Searching crystals that contain tellurium for a wanted volume per atom

The question is which of 13 crystals that contain tellurium has a volume per atom of 19.69 Å³, within 0.50 Å³. It is answered by calculating the volume per atom of the candidates one by one, with PBE+D3(BJ) in GPAW 26.7.0. The table below gives the known mean atomic mass of all candidates.

| candidate | structure | mean atomic mass (u) |
|---|---|---|
| BiSbTe4 | Pmn2_1 | 140.2 |
| ZrWTe2Se2 | P3m1 | 114.7 |
| WTeS | P6_3mc | 114.5 |
| MoTeS | P6_3mc | 85.2 |
| CdHgTeSe | Pmm2 | 129.9 |
| BaAgTeF | P4/nmm | 97.9 |
| NbWTeS3 | Pmm2 | 83.4 |
| ZrMoTeS3 | P3m1 | 68.5 |
| Ga2Te3 | R-3m | 104.4 |
| Nb2Mo2TeSe6S | P3m1 | 84.3 |
| InTe | P6_3/mmc | 121.2 |
| Sb6TeSe5 | P3m1 | 104.4 |
| TiMoTe4 | P2_1/m | 109.0 |

Earlier results for crystals that contain tellurium show that those with a higher mean atomic mass mostly have a larger volume per atom. This is used to guide the choice of the next candidate.

1. The search is started with WTeS. Its volume per atom comes out as 20.31 Å³.
2. This result is too high, so a crystal with a lower mean atomic mass is chosen next: TiMoTe4, whose mean atomic mass is 109.0 u. It gives 24.91 Å³.
3. The rule of thumb does not hold for TiMoTe4: its result has moved away from the target. Other factors besides mean atomic mass must play a part, and the search is continued. A lower mean atomic mass should bring the value down, so MoTeS is chosen, with 85.2 u. Its result is 20.17 Å³.

Since the result is close enough to the target, 19.69 Å³, this crystal is taken as the answer.